Question: at which share of Co replaced by Ni does the maximum atomic spin moment of MnAlCo2 (Heusler) reach 2.60 μB, within 0.01 μB? Answered with LDA calculations in VASP. Geometry relaxation was done separately, with PBEsol. Only the settings 0, 6.25, 12.5 and 25 % are open for runs.

The first run, at 25 %, gives 2.74 μB. First run at an extreme setting: the value is too high. All remaining settings lie on one side of it. Next is 6.25 %, with a result of 2.60 μB. This is within the tolerance, so the search ends.